**Matching a required electron affinity within sheets that contain sulfur**

The task is to find, among 17 sheets that contain sulfur, one whose electron affinity equals 4.299 eV within 0.050 eV. Each candidate is calculated in turn with Quantum ESPRESSO 7.5 at the LDA level. All crystal structures had first been relaxed with PBE+D3(BJ) before the values were calculated.

Values of the band gap are available for all candidates from earlier calculations. They are set out in the following table.

| candidate | form | band gap (eV) |
|---|---|---|
| PtSnSe2S2 | 2 layers | 0.407 |
| HfPtS4 | 2 layers | 0.896 |
| In4Te2SeS | single layer | 1.297 |
| Sb2S3 | 2 layers | 1.099 |
| TiS3 | single layer | 0.186 |
| MoS2 | 2 layers | 1.136 |
| ZrS2 | 5 layers | 0.707 |
| WS2 | 3 layers | 1.072 |
| Al2SeS | single layer | 1.992 |
| HfS2 | 5 layers | 0.909 |
| Mo2SeS3 | 2 layers | 1.166 |
| GaS | single layer | 2.368 |
| InS | parallel, S over S | 1.318 |
| PtS2 | 5 layers | 0.230 |
| ZnPS3 | 3 layers | 1.899 |
| HfSeS | 2 layers | 0.561 |
| ZrHf2S6 | single layer | 1.049 |

In earlier results for sheets that contain sulfur, the band gap and the electron affinity mostly change in opposite directions: a larger band gap is accompanied by a smaller electron affinity. The choice of candidates follows this trend.

The first crystal calculated is Mo2SeS3, with an electron affinity of 4.702 eV. The value exceeds the target. Next, ZnPS3 is chosen for its larger band gap (1.899 eV), and 4.279 eV is obtained. The target, 4.299 eV, is met by this crystal, which is therefore the one sought.